# The volume per atom of ZrHClO (Pmm2) as a function of biaxial strain in the (001) plane

The target is a volume per atom of 14.02 Å³ for ZrHClO (Pmm2), within 0.03 Å³. We calculate with PBE in Quantum ESPRESSO to locate the biaxial strain in the (001) plane that gives it. Runs are available at -1.6, -0.8, 0, +0.8 and +1.6 % and at no other setting.

A first calculation at 0 % gives 14.33 Å³. The value so far is too high. Since stretching a crystal usually gives it more volume, the search moves to -0.8 %, which gives 14.17 Å³. The linear estimate from the last two runs points to about -1.55 %, so we run at -1.6 %, the closest available setting. It yields 14.01 Å³. The value is close enough to the target, so the search concludes after three runs.

The following table records all runs of this study in the sequence in which we perform them.

| strain (%) | volume per atom (Å³) |
|---|---|
| 0 | 14.33 |
| -0.8 | 14.17 |
| -1.6 | 14.01 |